Search among 16 lithium-doped crystals for a substitution energy of -0.58 eV, within 0.10 eV. Each substitution energy is calculated separately, with SevenNet-l3i5 in SevenNet.

From earlier calculations, the change in volume per atom is known for every candidate. It is listed below.

| candidate | crystal structure | defect | change in volume (%) |
|---|---|---|---|
| Mg3H3N | Pm-3m | Li-doped, cell of 28 atoms | -0.754 |
| Al4CuW | Cmme | Li-doped, cell of 36 atoms | 0.288 |
| Mg4ZnO5 | R-3m | Li-doped, cell of 40 atoms | -1.093 |
| GaFe | CsCl type | Li-doped, cell of 32 atoms | -0.057 |
| AuIrMo6 | Pm-3 | Li-doped, cell of 32 atoms | -0.847 |
| Al4CuRh | I422 | Li-doped, cell of 24 atoms | 0.454 |
| YZn | CsCl type | Li-doped, cell of 32 atoms | 0.609 |
| CaCu2O3 | Pmmn | Li-doped, cell of 24 atoms | -1.278 |
| Al4Ni3Cu | P4/mmm | Li-doped, cell of 32 atoms | 1.234 |
| Mg | hcp | Li-doped, cell of 36 atoms | -0.494 |
| Ag4Br3Cl | Pm-3m | Li-doped, cell of 32 atoms | -0.586 |
| NaMgBO3 | C2/c | Li-doped, cell of 36 atoms | -0.887 |
| Zn2CdSeS2 | P3m1 | Li-doped, cell of 24 atoms | -2.345 |
| Ni4CuAuSn2 | R-3m | Li-doped, cell of 32 atoms | 0.679 |
| AuSb2 | Pa-3 | Li-doped, cell of 24 atoms | -0.751 |
| AlNi | R-3m | Li-doped, cell of 32 atoms | 0.700 |

The choice rests on earlier results for lithium-doped crystals. In these, the change in volume per atom and the substitution energy mostly rise together.

Start with Li-doped Al4Ni3Cu. Result: 0.83 eV.

The last result is too high. So a crystal with a smaller change in volume per atom is next: Li-doped GaFe, with -0.057 %. It gives 0.96 eV.

Li-doped GaFe breaks the rule of thumb. Its result lies further from the target. Other factors besides the change in volume per atom matter. The search continues. Since the result is too high, the next candidate has a smaller change in volume per atom. This is Li-doped CaCu2O3, with -1.278 %. Its result: -2.11 eV.

Draw a straight line through the last two results. The target falls at a change in volume per atom of roughly -0.669 %. Next: Li-doped AuSb2, with -0.751 %. It gives -0.25 eV.

The last two results define a straight line. It meets the target near a change in volume per atom of -0.845 %. Closest left: Li-doped AuIrMo6, at -0.847 %, giving 0.59 eV.

With Li-doped AuIrMo6 the result got worse, not better. So the change in volume per atom is not the whole story. The search continues. Since the result is too high, the next candidate has a smaller change in volume per atom. This is Li-doped Mg4ZnO5, with -1.093 %. Its result: -0.50 eV.

That is close enough to -0.58 eV. This crystal is the answer.